### Looking for the pressure that gives Na2O (antifluorite) the wanted maximum zone-centre phonon frequency without LO shift

This search looks for the pressure that brings the maximum zone-centre phonon frequency without LO shift of Na2O (antifluorite) to 359.3 cm⁻¹ (tolerance 4.0 cm⁻¹). Calculations use PBEsol in Quantum ESPRESSO 7.5. The available settings are limited to 0, 2.5, 5 and 7.5 GPa, and the answer must be sought among these.

At 0 GPa the first run comes out at 281.4 cm⁻¹. Since the first run already used an extreme setting and its value was too low, the search can only move one way. 5 GPa is next and gives 334.7 cm⁻¹.

A straight line through the last two runs hits the target at about 7.3 GPa. The nearest available setting is 7.5 GPa, which gives 356.7 cm⁻¹. That matches 359.3 cm⁻¹ within the tolerance. Search finished.

Here are all the runs from above, in the order they were made:

```
pressure (GPa)  max. phonon at Γ, no LO shift (cm⁻¹)
0                                              281.4
5                                              334.7
7.5                                            356.7
```